Determination of the thickness of a film with (100) faces that gives Hf4CN (Cmmm) a specified density of states near the Fermi level

For Hf4CN (Cmmm), the thickness of a film with (100) faces is varied until the calculated density of states near the Fermi level equals 0.83 states/eV per atom within 0.02 states/eV per atom. All runs use PBE in VASP. Only the following settings can be evaluated: 3.8, 7.6, 11.4 and 15.2 Å.

An initial run is made at 3.8 Å and gives 0.97 states/eV per atom. The first run used the setting at one end of the available range, and its result was too high. Only settings on one side therefore remain, and the next run uses 7.6 Å. It gives 0.84 states/eV per atom. This is within the tolerance of the target, and the search ends.